At what biaxial strain in its plane does the band gap of PbBr2 (single layer) come to 2.67 eV, within 0.01 eV? Calculations with revPBE in FLEUR provide the answer. All structures had first been relaxed using PBEsol. Only a fixed set of settings could be run, namely 0, +1.2, +2.4 and +4.8 %.

I began at 0 %, which gave 2.89 eV. At the extreme setting used first, the result came out too high. This left settings on one side only, and the following run, at +1.2 %, gave 2.82 eV. According to a linear estimate, the target lies at about +3.8 %. The run at +4.8 %, as close to this as the settings allow, gave 2.67 eV. The target is met at +4.8 %, with 2.67 eV.

The runs described above are listed below in the order in which I carried them out.

\begin{tabular}{lr}
\hline
strain (\%) & band gap (eV) \\
\hline
0 & 2.89 \\
1.2 & 2.82 \\
4.8 & 2.67 \\
\hline
\end{tabular}